The search concerns GaBAsP (P3m1) and asks which biaxial strain in the (0001) plane brings its density to 4.624 g/cm³, within 0.010 g/cm³. The answer is obtained from r2SCAN calculations in VASP. Calculations are available only at -2.4, -1.6, -0.8 and 0 %.

Starting at −1.6 %, the calculation gives 4.713 g/cm³. Stretching a crystal usually lowers its density, as is known. As the value so far is too high, the search continues with −0.8 %, which produces 4.648 g/cm³.

The direction of the last step was correct, but its size was not sufficient. A run further on, at 0 %, yields 4.584 g/cm³. Between the neighbouring settings −0.8 % and 0 % the result passes through 4.624 g/cm³, but neither setting gives a value within the tolerance. The closest result, 4.648 g/cm³, belongs to −0.8 %. A linear estimate places the target at about −0.50 %.